This search looked for the pressure at which Mg2ZnSnO4 (I4mm) had a volume per atom of 11.42 Å³, within 0.03 Å³. All runs used PET-OMat-S+D3(BJ) in UPET 0.3.1. Calculations were possible only at 0, 2, 4 and 6 GPa, so the search was restricted to these settings.

Starting at 0 GPa, the calculation returned 11.62 Å³.

So far the value had been too high. It is established that pressure lowers the volume per atom, so 4 GPa was chosen for the next run, and it gave 11.25 Å³.

Drawing a straight line through the last two results gave about 2.2 GPa for the target. The run at 2 GPa, the nearest possible setting, gave 11.43 Å³.

With this result inside the tolerance, the search was complete after three runs.